Among 10 crystals of three elements, we look for one whose maximum zone-centre phonon frequency without LO shift comes to 318 cm⁻¹ within 20 cm⁻¹, calculating the maximum zone-centre phonon frequency without LO shift with optB86b-vdW in VASP for one candidate after another. The mean nearest-neighbour distance of each candidate is already known from earlier calculations and is listed in the following table.

| candidate | mean nearest-neighbour distance (Å) |
|---|---|
| BaSrTe2 (R-3m) | 3.38 |
| AlAuTe2 (I-42d) | 2.68 |
| HgGeS (P3m1) | 2.79 |
| Sc2AlN3 (I4/mmm) | 2.10 |
| Al2CS (R3m) | 2.04 |
| Ca3SnO (Pm-3m) | 2.60 |
| ZnHgSe2 (R3m) | 2.52 |
| NaHF2 (R-3m) | 1.44 |
| Ru3GaC (Pm-3m) | 2.17 |
| Al2PN (P3m1) | 2.03 |

Earlier results for crystals of three elements show that those with a larger mean nearest-neighbour distance mostly have a lower maximum zone-centre phonon frequency without LO shift. This guides the choice among the candidates.

For the first candidate, Ru3GaC, the maximum zone-centre phonon frequency without LO shift is found to be 570 cm⁻¹. As the last result is too high, we move to Ca3SnO, whose mean nearest-neighbour distance is larger at 2.60 Å, and obtain 304 cm⁻¹. With this value inside the tolerance, the crystal in question has been found.